# Searching crystals of four elements for a given effective electron mass

Question: which of 13 crystals of four elements has an effective electron mass of 0.60 mₑ, within 0.05 mₑ? The effective electron mass is calculated with LDA in SIESTA 5.4.2, one candidate at a time. The geometries come from an earlier relaxation with PBEsol. Each candidate has a known band gap from earlier work. The values are these:

```json
[
  {"candidate": "Zn2CdHgTe4", "structure": "P3m1", "band gap (eV)": 0.3},
  {"candidate": "KInP2S7", "structure": "C2", "band gap (eV)": 1.9},
  {"candidate": "Al3InSb2P2", "structure": "Fmm2", "band gap (eV)": 0.5},
  {"candidate": "ScInC3N6", "structure": "R3c", "band gap (eV)": 2.6},
  {"candidate": "Sr2HfTiO6", "structure": "Amm2", "band gap (eV)": 2.6},
  {"candidate": "GaAsP2Se6", "structure": "P2_1", "band gap (eV)": 0.5},
  {"candidate": "Ga2AgAuS4", "structure": "P222_1", "band gap (eV)": 0.5},
  {"candidate": "Ba2TiSnO6", "structure": "Pmm2", "band gap (eV)": 1.9},
  {"candidate": "Zr2HfSnS8", "structure": "I-4", "band gap (eV)": 0.7},
  {"candidate": "Sc2Al2InN5", "structure": "Immm", "band gap (eV)": 1.3},
  {"candidate": "Rb2CaHfSe4", "structure": "C2/m", "band gap (eV)": 0.8},
  {"candidate": "ZnCdSiO4", "structure": "I2_12_12_1", "band gap (eV)": 2.2},
  {"candidate": "AlGa2In2P5", "structure": "R3m", "band gap (eV)": 0.9}
]
```

Among crystals of four elements, earlier results link the two properties. When the band gap is larger, the effective electron mass is mostly larger. The choice follows this.

First candidate: Sr2HfTiO6, giving 2.01 mₑ.

The result is above the target. So the next pick is Al3InSb2P2, with a smaller band gap of 0.5 eV. It gives 0.16 mₑ.

The last two results define a straight line. It meets the target near a band gap of 1.0 eV. Closest left: AlGa2In2P5, at 0.9 eV, giving 0.10 mₑ.

With AlGa2In2P5 the result got worse, not better. So the band gap is not the whole story. The search continues. Since the result is too low, the next candidate has a larger band gap. This is KInP2S7, with 1.9 eV. Its result: 1.35 mₑ.

By a linear estimate the target lies at a band gap near 1.3 eV. Among those left, Sc2Al2InN5 is closest (1.3 eV). Its result: 0.61 mₑ.

This crystal matches the target 0.60 mₑ. The search stops after five runs.